We look for the strain along [100] under uniaxial stress that gives BaSe3 (P-42_1m) a uniaxial stress of 1.057 GPa, within 0.100 GPa. Each run is a PBEsol calculation in VASP. Runs were possible at a fixed set of settings only. These were -3, -1.5, +1.5 and +3 %.

The first run is at -1.5 %. It gives -0.584 GPa.

The current value is too low. Here the physics helps, since more stretching needs more tensile stress. The next setting is therefore +3 %. It gives 1.013 GPa. That meets the target of 1.057 GPa, so the search is over.